Target: an effective electron mass of 0.70 mₑ, within 0.04 mₑ, among 11 crystals of four elements. Calculations run one candidate at a time, with PBEsol in VASP 6.6.1. Each candidate and its band gap, computed earlier:

```json
[
  {"candidate": "RbYMg4As4", "structure": "P2/m", "band gap (eV)": 0.7},
  {"candidate": "KLaC2O6", "structure": "Pmn2_1", "band gap (eV)": 3.9},
  {"candidate": "Ca8Bi3SbO2", "structure": "Amm2", "band gap (eV)": 0.8},
  {"candidate": "AlInHgTe4", "structure": "I-4", "band gap (eV)": 0.9},
  {"candidate": "Rb2ScInF6", "structure": "Fm-3m", "band gap (eV)": 3.6},
  {"candidate": "Mg7ZnTe2Se6", "structure": "Amm2", "band gap (eV)": 1.6},
  {"candidate": "NaLaTi2O6", "structure": "P4/mmm", "band gap (eV)": 1.9},
  {"candidate": "ZrHfSnO6", "structure": "P3m1", "band gap (eV)": 2.7},
  {"candidate": "CsRb3Pb4Br12", "structure": "Im-3m", "band gap (eV)": 1.4},
  {"candidate": "Ge3SnSe2S6", "structure": "P1", "band gap (eV)": 1.8},
  {"candidate": "LaIn2BiO6", "structure": "R32", "band gap (eV)": 1.9}
]
```

The choice follows earlier results for crystals of four elements: those with a larger band gap mostly have a larger effective electron mass as well.

First candidate: RbYMg4As4, with an effective electron mass of 0.33 mₑ. That is below the target, so the next candidate should have a larger band gap: Mg7ZnTe2Se6, whose band gap is 1.6 eV. It gives 0.17 mₑ. The result for Mg7ZnTe2Se6 moved away from the target, against the rule of thumb, so the band gap is not all that counts. The search goes on. Since the value is too low, Rb2ScInF6 is tried next for its larger band gap of 3.6 eV. It gives 1.22 mₑ. The last two results give a linear estimate of about 2.6 eV for the band gap. Among the remaining crystals ZrHfSnO6 is closest, at 2.7 eV. It gives 0.70 mₑ. Close enough to 0.70 mₑ, so this crystal is the one looked for.